### Screening crystals of space group Cm for a chosen effective electron mass

Which of these 8 crystals of space group Cm has an effective electron mass of 0.992 mₑ, within 0.040 mₑ? To answer that, the candidates were calculated one at a time with PBE in CP2K. The crystal structures themselves had been relaxed beforehand with a different method, PBEsol.

We already have the band gap of each candidate from previous calculations. They are:

```
candidate     band gap (eV)
La2TaSbO8               3.0
YScInN3                 1.0
Ti2SnPb3O9              2.1
B2PN                    0.9
Sc2Zn2AlInO8            2.1
Mg2Zn5O7                1.3
Al2InB3N6               2.3
GaIn4AsP4               0.4
```

Among crystals of space group Cm, a larger band gap has mostly gone with a larger effective electron mass in earlier results. I used that to guide the choice.

1. For the first run I took Mg2Zn5O7, and the result is 0.211 mₑ.
2. Since the value falls short, the next candidate is Al2InB3N6, whose band gap of 2.3 eV is larger. The result is 0.432 mₑ.
3. This is less than the target, which points toward a larger band gap. La2TaSbO8, with 3.0 eV, gives 1.405 mₑ.

So the search ends here with no hit. It is worth seeing how that conclusion is reached. The results and the guiding rule together say the wanted crystal should have a band gap between 2.3 eV and 3.0 eV, and when I checked the candidates we had not run yet, none of them fell between those values. The closest result was La2TaSbO8's, at 1.405 mₑ.